Calculations with PBEsol in Quantum ESPRESSO serve to determine the strain along [0001] under uniaxial stress at which BN (wurtzite) reaches a bulk modulus of 335.9 GPa, within 2.0 GPa. Calculations can be carried out only at the following settings: 0, +1.2, +2.4 and +3.6 %.

Starting at +1.2 %, the result is 369.5 GPa. A second run at 0 % is needed, as the value is too high and one point does not show the direction. It gives 385.4 GPa. Next, a linear estimate through the last two runs gives about +3.7 %, so the run is made at +3.6 %, the nearest available. It gives 335.8 GPa. This meets the target of 335.9 GPa within the tolerance, and no further runs are needed after three runs.